The aim was to find the pressure for which Si7Sn9 (P3m1) has a mean nearest-neighbour distance of 2.51 Å, to a tolerance of 0.01 Å. Calculations were carried out with GFN1-xTB in tblite 0.8.0. Runs are available at 0, 2, 4 and 6 GPa and at no other settings.

We began at 4 GPa, which yielded 2.53 Å. It is known that pressure usually brings the atoms closer together. With the current value too high, the search moved to 6 GPa, where the result was 2.51 Å. The result is within the tolerance, and no further runs were needed. In total the search took two runs.